**Which of the crystals of the Cu3Au type has the wanted density?**

Out of 17 crystals of the Cu3Au type, we wanted the one whose density is 17.03 g/cm³, give or take 0.50 g/cm³. Each candidate was calculated in turn with SevenNet-0, using SevenNet. Before starting, we already had the mean atomic mass for all candidates, given in the following table.

| candidate | mean atomic mass (u) |
|---|---|
| TiPt3 | 158.28 |
| LaPd3 | 114.54 |
| Fe3Sn | 71.56 |
| Au3Pt | 196.50 |
| VZn3 | 61.77 |
| Tb3Al | 125.94 |
| Ni3Sn | 73.70 |
| AlCu3 | 54.41 |
| CrPt3 | 159.31 |
| TaHg3 | 195.68 |
| AlPt3 | 153.06 |
| La3In | 132.89 |
| TiNi3 | 55.99 |
| AlIn3 | 92.86 |
| Co3Rh | 69.93 |
| TiPd3 | 91.78 |
| Al3Cu | 36.12 |

Among crystals of the Cu3Au type, a higher mean atomic mass has mostly gone with a higher density in earlier results. I used that to guide the choice. The first candidate is TiPd3, and its density comes out at 10.03 g/cm³. This is less than the target, which points toward a higher mean atomic mass. CrPt3, with 159.31 u, gives 17.57 g/cm³. From a linear estimate based on the last two results, a mean atomic mass of about 154.47 u is needed. Among the remaining crystals AlPt3, at 153.06 u, is nearest to that. It gives 16.82 g/cm³. This crystal is the answer, since its result is within the tolerance of the target.